Calculations with r2SCAN in the unnamed code are used to determine the biaxial strain in the (010) plane at which BaCaPb4 (Pnma) attains a density of 8.04 g/cm³, to within 0.02 g/cm³. At our disposal are runs at the settings 0, +1.5, +3 and +4.5 % and at no others, and it is within this set that the answer has to be found.

Starting at 0 %, one obtains 8.21 g/cm³. It is known that stretching a crystal usually lowers its density. With the current value too high, this fixes the side on which the search must continue, and the run with +3 % returned 7.91 g/cm³. Drawing a straight line through the last two points, one expects the target near +1.7 %. The run at +1.5 %, the nearest setting to this, yields 8.05 g/cm³. The result falls within the tolerance of the target, and the search is complete after three runs.